# Search over pressure for a chosen mean nearest-neighbour distance in InP (zinc blende)

Runs with r2SCAN in GPAW are used to find the pressure at which InP (zinc blende) has a mean nearest-neighbour distance of 2.54 Å, to within 0.01 Å. Calculations are available only at the following settings: 0, 2, 4 and 6 GPa.

At 6 GPa, the first run yields 2.49 Å.

As the result to date is too low, and because pressure usually brings the atoms closer together, the search moves to 4 GPa. This gives 2.51 Å.

That moved towards the target without reaching it, so the search goes further, to 2 GPa, which gives 2.53 Å.

That is close enough to 2.54 Å, and no further runs are made. In total three runs were needed.